The goal is a volume per atom of 16.061 Å³ for CsBiO3 (cubic perovskite), within 0.010 Å³. We vary the strain along [001] under uniaxial stress and calculate each setting with LDA in SIESTA. The workflow accepts only -2.4, -1.6, -0.8 and 0 % as settings, so the answer has to come from this list.

At -0.8 %, the first calculation yields 16.250 Å³. The current value is too high. Physics tells us that stretching a crystal usually gives it more volume. On that basis we pick -1.6 % next and get 16.161 Å³. A straight line through the last two runs reaches the target at about -2.50 %. The nearest available setting is -2.4 %, which gives 16.067 Å³. With this result inside the tolerance, the search is complete.